We want the biaxial strain in the (0001) plane that brings the strain normal to the plane of Ga2TeSe (P6_3mc) to 0.8 %, allowing 0.1 % either way. Calculations with r2SCAN+D3(BJ) in VASP settle this. We can only run the calculation at -1.6, -0.8, +0.8 and +1.6 %.

To begin with, we calculate at +1.6 % and get −1.0 %. So far the result is too low. We know that a crystal that is stretched in a plane usually gets thinner across it, and that points the search toward +0.8 %. The run with +0.8 % gave −0.4 %. From a straight line through the two latest points, the target should lie near −0.80 %. At −0.8 %, the nearest available setting, we get 0.3 %. Following a straight line through the last two runs, the target falls at about −1.94 %. So the next run is at −1.6 %, the nearest available setting, giving 0.8 %. That is within the tolerance, so the search stops here.